Determination of the strain along [1-100] under uniaxial stress at which ZrPt2Se6 (P-3m1) attains a given density

The question to be answered is at which strain along [1-100] under uniaxial stress the density of ZrPt2Se6 (P-3m1) reaches 8.29 g/cm³, within 0.01 g/cm³. It is answered by calculations with PBE+D3(BJ) in VASP 6.6.1. Calculations can be carried out at the following settings only: -2, -1, 0, +1 and +2 %.

At 0 %, the calculation yields 8.23 g/cm³. The next setting is fixed by the observation that stretching a crystal usually lowers its density. As the present value is too low, the run is made at -1 %. It gives 8.26 g/cm³. A straight line through the last two runs reaches the target at about -2.0 %. The nearest available setting is -2 %, which gives 8.29 g/cm³. The target of 8.29 g/cm³ is thus met within the tolerance, and the search is complete after three runs.